Aim: among 11 crystals that contain titanium, find one with a volume per atom of 11.43 Å³ (tolerance 0.20 Å³). Each candidate is calculated in turn with SOGGA, using VASP 6.6.1.

Before starting, the mean atomic mass of each crystal is available, as follows.

```
candidate     structure  mean atomic mass (u)
Hf5TiSi4           P4/m                   105
TiNbCN             P4mm                    42
TiIr3        Cu3Au type                   156
TiSi               Cmcm                    38
Ti2Co3PtIr2        C2/m                   107
Ti4CN2            I-4m2                    33
TiO2           I4_1/amd                    27
TiTaSi4            P2/c                    57
TiNiGe            P-62m                    60
TiVC             P4/nmm                    37
HfTi5Si4           P4/m                    53
```

Past results for crystals that contain titanium: where the mean atomic mass is higher, the volume per atom is mostly larger too. Choosing candidates on that basis.

1. For TiSi, taken first, the calculated volume per atom is 14.40 Å³.
2. Since the last result is too high, tried TiO2 (a lower mean atomic mass, 27 u) and got 11.29 Å³.

Match found: this is the crystal that was looked for. Search closed.